Band gap of crystals that contain sulfur: search for a target value

The task is to find which of 12 crystals that contain sulfur has a band gap of 0.75 eV, within 0.10 eV. The band gap is calculated for one candidate at a time with HSE06@PBE in GPAW 26.7.0. The calculations were performed on structures previously relaxed with PBE.

The following table lists the candidates with their mean atomic masses, which are known beforehand.

```json
[
  {"candidate": "Pb2SeS", "structure": "R-3m", "mean atomic mass (u)": 131.4},
  {"candidate": "LaLuTl2S4", "structure": "C2/m", "mean atomic mass (u)": 106.4},
  {"candidate": "Mg2Zn2TeS3", "structure": "Pmm2", "mean atomic mass (u)": 50.4},
  {"candidate": "Al6Cd4SO12", "structure": "I-43m", "mean atomic mass (u)": 36.3},
  {"candidate": "ZnCdHgS3", "structure": "Cm", "mean atomic mass (u)": 79.1},
  {"candidate": "AlH3S3", "structure": "P2_12_12_1", "mean atomic mass (u)": 18.0},
  {"candidate": "Zn6Hg2SeS7", "structure": "P3m1", "mean atomic mass (u)": 68.6},
  {"candidate": "Zn3CdS4", "structure": "P3m1", "mean atomic mass (u)": 54.6},
  {"candidate": "Zn3CdTeSeS2", "structure": "Pmm2", "mean atomic mass (u)": 72.4},
  {"candidate": "BaCa7Zn4S12", "structure": "Pm", "mean atomic mass (u)": 44.3},
  {"candidate": "Zn3Be3Se2S4", "structure": "Cm", "mean atomic mass (u)": 42.4},
  {"candidate": "MgBe2Pb2S5", "structure": "C2/m", "mean atomic mass (u)": 61.7}
]
```

For crystals that contain sulfur, earlier results indicate that a higher mean atomic mass mostly goes with a smaller band gap. The next candidate is chosen on this basis.

The first candidate is Al6Cd4SO12. Its band gap comes out as 4.22 eV. Since the value is above the target, Pb2SeS is chosen next for its higher mean atomic mass of 131.4 u. It yields 0.80 eV. The crystal therefore matches the target, and no further candidates are needed.